To see where the mean nearest-neighbour distance of AlGaIn2Se6 (R3) comes to 2.5684 Å within 0.0006 Å, I varied the strain along [11-20] under uniaxial stress and calculated each case with PET-MAD-S 1.6 in UPET 0.3.1. I can't choose the setting freely. The runs can be done at -1.5, -1, -0.5 and 0 % and at no other values.

The first calculation was at 0 %. It came out at 2.5805 Å.

The last result was too high, and since stretching a crystal usually moves its atoms apart, -0.5 % was the sensible next setting. That run gave 2.5765 Å.

Following a straight line through the last two results, I expected the target near -1.51 %. So I tried -1.5 %, the nearest setting, and got 2.5685 Å.

This is close enough to 2.5684 Å, and the search ended with that run.